## Protocol: setting the band gap of MgZnSe2 (P3m1) through the biaxial strain in the (0001) plane

The question here is which biaxial strain in the (0001) plane gives MgZnSe2 (P3m1) a band gap of 1.317 eV, to within 0.009 eV. Calculations with LDA, run in ABINIT 10.8.3, are used to answer it. The structures used here had been relaxed beforehand with a different method, PBEsol. The possible settings for a run are limited to -1.6, -0.8, 0, +0.8 and +1.6 %, so the answer has to be found among these values.

Starting at 0 %, the result is 1.454 eV. The result exceeds the target. With only one run the direction is unclear, so +0.8 % is tried as a second point and gives 1.420 eV. The last step was not yet far enough. The next setting, +1.6 %, lies beyond it and gives 1.313 eV. That is within the tolerance, and no further run is needed.